## Tuning the share of C replaced by N to reach a chosen maximum gap near the Fermi level in SiC (P6_3mc)

Here is the question. At which share of C replaced by N does the maximum gap near the Fermi level of SiC (P6_3mc) reach 1.80 eV, within 0.10 eV? We answer it with PBE calculations in the unnamed code. The catch is that runs exist for 0, 2.78, 6.25 and 25 % and for nothing in between.

Start with 6.25 %. The value comes out at 1.44 eV. We are below the target. To learn which way to move, we run at 2.78 %. The result is 2.11 eV. The target 1.80 eV is between two neighbouring settings, 2.78 % and 6.25 %. Each result is outside the tolerance. The closer of the two is 2.78 %, which gives 2.11 eV. If we connect the two results with a straight line, it reaches the target at about 4.4 %.